Matching a target mean nearest-neighbour distance within crystals of space group P-6m2 that contain germanium

Among 12 crystals of space group P-6m2 that contain germanium, we look for a mean nearest-neighbour distance of 2.3519 Å, within 0.0300 Å, and run MACE-MPA-0 in MACE on one candidate at a time.

The table lists the mean atomic mass of each candidate, which is already known.

| candidate | mean atomic mass (u) |
|---|---|
| Sc2ZnGeO6 | 32 |
| Mn3Cr3Ge2 | 58 |
| ZnAl2GeO6 | 29 |
| ZnGa2GeO6 | 37 |
| Ru4SiGe | 84 |
| LuGaGe | 106 |
| SiGe3 | 61 |
| Co2Ni2SiGe | 56 |
| EuAlGe | 84 |
| TiGeO4 | 31 |
| NiAuPd2Ge2 | 102 |
| ZnIn2GeO6 | 46 |

The search draws on earlier results for crystals of space group P-6m2 that contain germanium, in which the mean nearest-neighbour distance is mostly larger where the mean atomic mass is higher. Our first calculation, on ZnGa2GeO6, returns 1.9047 Å. Since the value lies below the target, we choose a higher mean atomic mass and calculate SiGe3 (61 u), which gives 2.4361 Å. Since the value lies above the target, we choose a lower mean atomic mass and calculate Co2Ni2SiGe (56 u), which gives 2.3313 Å. The search therefore ends with this crystal after three runs.